Our question: at what biaxial strain in the (001) plane does the onset of strong absorption of CsPbI3 (Cmcm) reach 3.01 eV, within 0.01 eV? We answer it with r2SCAN calculations in VASP. We can only run the calculation at a fixed set of settings. These are -0.8, 0, +0.8 and +1.6 %.

First try: 0 %. This gives 2.97 eV. Too low. We need a second point to see which way the value moves. At −0.8 % it is 2.94 eV. A linear estimate from the last two runs puts the target near +1.07 %. We take the closest setting we have, +0.8 %. The result is 3.01 eV. This is within the tolerance, and the search ends. In total we made three runs.